Finding the biaxial strain in the (10-10) plane that gives ZnCO3 (R-3c) a chosen density

We seek the biaxial strain in the (10-10) plane at which ZnCO3 (R-3c) has a density of 4.31 g/cm³, to within 0.02 g/cm³, and we use PBEsol in SIESTA 5.4.2 to find it. The calculations cover only the settings -3, -1.5, 0, +1.5 and +3 %.

We begin at 0 % and obtain 4.47 g/cm³.

So far the value is too high. Given that stretching a crystal usually lowers its density, the search turns to +1.5 %, where the calculation yields 4.39 g/cm³.

A straight line through the two latest runs meets the target near +3.0 %. The closest setting on offer is +3 %. It returns 4.31 g/cm³.

Here the result reaches the target of 4.31 g/cm³ within the tolerance, and the search ends.